Calculations with PBEsol in VASP 6.6.1, one candidate at a time, should find which of 9 crystals of three elements has a maximum zone-centre phonon frequency without LO shift of 253.00 cm⁻¹ within 10.00 cm⁻¹. The following table collects the mean nearest-neighbour distance of the candidates, as earlier calculations give it.

| candidate | structure | mean nearest-neighbour distance (Å) |
|---|---|---|
| Hg4Se3S | Pm | 2.604 |
| MgZn2Au | Heusler | 2.720 |
| Zn2CuAu | Heusler | 2.628 |
| CeSeO | half-Heusler | 2.697 |
| LiTiO2 | I4_1/amd | 2.015 |
| Sc2AlN3 | Immm | 2.126 |
| CsVBr3 | P6_3/mmc | 2.827 |
| Ga2PN | P-4m2 | 2.099 |
| SrZn2N2 | P-3m1 | 2.220 |

Earlier results for crystals of three elements guide the search. In these crystals, the maximum zone-centre phonon frequency without LO shift is mostly lower when the mean nearest-neighbour distance is larger.

We begin with SrZn2N2 and obtain 458.98 cm⁻¹. Since the value is too high, we choose Zn2CuAu, with a larger mean nearest-neighbour distance of 2.628 Å. The calculation gives 171.51 cm⁻¹. A linear estimate gives a mean nearest-neighbour distance of about 2.512 Å. Hg4Se3S comes nearest among the remaining candidates, with 2.604 Å, and its result is 245.60 cm⁻¹. So the search ends here, with the crystal it looks for.